Looking for a crystal with a chosen band gap among crystals that contain aluminium

I tried to identify which of 13 crystals that contain aluminium has a band gap matching 0.948 eV within 0.080 eV. For this I ran HSE06 calculations in PySCF, one candidate at a time. The crystal structures used here had already been relaxed with PBE. The candidates and their known mean atomic mass are given in the following table.

```
candidate   structure  mean atomic mass (u)
AlInAsP          Pmm2                 61.92
AlGa2Sb3         P3m1                 88.62
Al2SbP            R3m                 51.67
ScAl2InN4        P3m1                 33.72
Al3AsP2          P3m1                 36.30
AlInAs2           R3m                 72.91
ScAl3N4         P-43m                 22.74
AlIn3P4          Pmm2                 61.92
Al3InAs2P2         Pm                 50.94
Al2GaInN4        P3m1                 36.82
AlBP2            P3m1                 24.93
InAlSb2           R3m                 96.33
AlGaIn2As4      P-4m2                 78.25
```

Since earlier results for crystals that contain aluminium show that a higher mean atomic mass mostly means a smaller band gap, I used the mean atomic mass to decide where to look next.

For AlBP2, the first candidate, I got a band gap of 1.264 eV.

Since the result was above the target, I moved to a higher mean atomic mass and tried ScAl2InN4 (33.72 u), which gave 2.648 eV.

The result of ScAl2InN4 went against the trend I had assumed, which means the mean atomic mass does not explain everything. I continued with the remaining candidates. To bring the result down, I went to AlInAs2, which has a higher mean atomic mass (72.91 u). Its result was 0.979 eV.

That meets the target of 0.948 eV within the tolerance, so this is the crystal I wanted, found after three runs.